Calculations with r2SCAN in VASP are used to find the pressure at which the lattice parameter a of LiZnN (half-Heusler) comes to 4.837 Å, within 0.010 Å. Only the settings 0, 5, 10 and 15 GPa are available for the runs.

A first run was made at 0 GPa, giving 4.872 Å. It is known that pressure usually shortens the lattice parameters. As the current value is too high, 5 GPa is chosen for the next run, and a value of 4.814 Å is obtained. Neither 0 GPa nor 5 GPa gives a result within the tolerance, although the target of 4.837 Å lies between their results and no setting exists between them. The setting 5 GPa comes closest, with 4.814 Å. A linear estimate puts the target at about 3.0 GPa.